Selecting, from crystals of space group P3m1, a crystal of given mean nearest-neighbour distance

Among 9 crystals of space group P3m1, one with a mean nearest-neighbour distance of 2.3936 Å within 0.0100 Å is sought. Candidates are calculated one after the other with LDA using GPAW. The mean atomic mass of each candidate is already known and is listed in the following table.

```
candidate,mean atomic mass (u)
SiSnC2,42.70
TiFe8Mo3,65.21
Zn2CdSe3,80.01
Al2BP3,26.28
Al2BAs3,48.26
TiFe8W2Mo,79.85
Al2GaAsP2,43.43
Al2BSb3,71.68
LiBSe2,43.92
```

The choice of candidates draws on earlier results for crystals of space group P3m1, which indicate that a higher mean atomic mass mostly goes together with a larger mean nearest-neighbour distance.

The search begins with Al2BAs3, for which the calculation gives 2.2485 Å. Since the result falls short of the target, the next candidate is chosen with a higher mean atomic mass. This is TiFe8Mo3, with a mean atomic mass of 65.21 u, and its calculation yields 2.3854 Å. The result matches the target of 2.3936 Å within the tolerance, so this crystal is identified as the one sought.